Screening of crystals that contain germanium for a given band gap

This search looks for a band gap of 4.83 eV, within 0.20 eV, among 11 crystals that contain germanium. Each candidate is calculated in turn with HSE12s in the unnamed code. Structural relaxation preceded these calculations and used r2SCAN.

Each candidate is listed with its known mean atomic mass.

```
candidate         mean atomic mass (u)
Cu2GeS3 (Cc)                      49.3
TiGe2 (P6_222)                    64.4
HfGe2SnO8 (I-4)                   47.5
ZrHfGe2O8 (I-4)                   45.2
Cu3Ge (P6_3/mmc)                  65.8
VGe2 (P6_222)                     65.4
Cu2GeTe3 (Imm2)                   97.1
HfTiGe2O8 (I-4)                   41.6
ZnGeO3 (R3c)                      37.2
GeO2 (P3_121)                     34.9
NbGe2 (P6_222)                    79.4
```

Among crystals that contain germanium, those with a higher mean atomic mass mostly have a smaller band gap, according to earlier results. The search uses this trend.

The first candidate is NbGe2. Its band gap comes out as 0.00 eV. The value lies below the target, so we move to a lower mean atomic mass. ZrHfGe2O8 has 45.2 u and gives 6.32 eV. By a linear estimate, the target corresponds to a mean atomic mass of about 53.3 u. Cu2GeS3, at 49.3 u, is the nearest remaining choice. It yields 1.41 eV. Fitting a straight line to the last two results gives a mean atomic mass of about 46.4 u. Of the candidates left, HfGe2SnO8 lies closest with 47.5 u. The calculation returns 4.65 eV. The search is complete after four runs, as this crystal meets the target within the tolerance.